The task is to find, among 9 crystals of space group Immm that contain boron, a crystal with a density of states near the Fermi level of 0.08 states/eV per atom, give or take 0.01 states/eV per atom. Calculations with r2SCAN, carried out in the unnamed code, are made for one candidate after another.

Before the search begins, it helps to recall the volume per atom of each candidate, which earlier calculations have already provided. These values are given in the following table.

| candidate | volume per atom (Å³) |
|---|---|
| LaCr2B6 | 9.54 |
| NiW2B2 | 10.23 |
| CoW2B2 | 10.16 |
| Co2MoB4 | 8.10 |
| PdW2B2 | 11.31 |
| ThCr2B6 | 9.43 |
| YCr2B6 | 9.09 |
| MoB4 | 8.49 |
| WB4 | 8.54 |

The choice of candidates is guided by what earlier results show for crystals of space group Immm that contain boron, namely that those with a larger volume per atom mostly have a higher density of states near the Fermi level.

The search begins with YCr2B6, which yields 0.41 states/eV per atom.

Being above the target, the result points toward a smaller volume per atom, so we calculate MoB4 (8.49 Å³) and find 0.08 states/eV per atom.

With that, the search is over, since this crystal matches the target within the tolerance after two runs.